At which biaxial strain in the (0001) plane does the density of MoSi2C3 (P3m1) reach 4.548 g/cm³, to within 0.005 g/cm³? Calculations with WC in SIESTA answer this. Runs are possible only at 0, +0.5, +1 and +1.5 %.

The search begins at 0 %, which gives 4.622 g/cm³. +0.5 % is tried next because the value so far is too high and stretching a crystal usually lowers its density. The result is 4.586 g/cm³. On a linear estimate the target lies at about +1.03 %. The nearest setting that can be used is +1 %. It gives 4.551 g/cm³. The result is within the tolerance. The search is complete after three runs.